The task is to find the biaxial strain in the (100) plane that brings the volume per atom of ZnSnO3 (C2/m) to 13.14 Å³, within 0.01 Å³, with PBE calculations in CP2K. Runs could be performed at -0.8, 0, +0.8 and +1.6 % and at no other settings.

Starting at 0 %, the result is 12.96 Å³. It is known that stretching a crystal usually gives it more volume. As the current value is too low, the next run uses +0.8 % and gives 13.05 Å³. By a linear estimate from the last two runs, the target lies at about +1.60 %. The nearest setting, +1.6 %, yields 13.14 Å³. This falls within the tolerance, which concludes the search.